The aim here is to find the biaxial strain in its plane at which WMoTe2S2 (single layer) has a minimum direct gap of 0.79 eV, within 0.02 eV, using rev-vdW-DF2 calculations in CP2K. The permitted settings are fixed at 0, +1.2, +2.4 and +4.8 %, and no other values can be requested.

The first run, at 0 %, gives 1.27 eV. The first run used a setting at the end of the available range, and its result was too high. Only settings on one side therefore remain, and the next to try is +2.4 %, which gives 1.02 eV. The last two runs, joined by a straight line, point to about +4.6 %. Running at the nearest available setting, +4.8 %, gives 0.80 eV. The result is close enough to 0.79 eV, and the search stops here after three runs.